For Mg2ZnO3 (Immm), the biaxial strain in the (010) plane is varied until the band gap equals 2.78 eV within 0.02 eV. Each run is a revPBE calculation in SIESTA 5.4.2. Runs are available only at the following settings: -2, -1, 0, +1 and +2 %.

The search starts at 0 %, which gives 2.71 eV. With the value too low and no direction yet known, the next setting is +1 %. Result: 2.61 eV. By a linear estimate, the target lies at about −0.7 %. Running at the nearest available setting, −1 %, gives 2.78 eV. The target of 2.78 eV is met within tolerance, and the search stops here.